The aim is to find the thickness of a film with (110) faces at which MgCdTe2 (I-42d) has an electron affinity of 3.97 eV, within 0.03 eV. Method: LDA in GPAW 26.7.0. The crystal structures were relaxed beforehand with PBEsol. Calculations can be done at 4.6, 6.9, 9.1 and 11.4 Å and at no other setting.

First run: 4.6 Å, result 3.36 eV. Starting at the extreme setting left a value that is too low. Every remaining setting lies on one side. The next run uses 9.1 Å and gives 3.90 eV. Right direction, too short a step. The next run goes on to 11.4 Å and gives 3.97 eV. Close enough to the target. Search finished after three runs.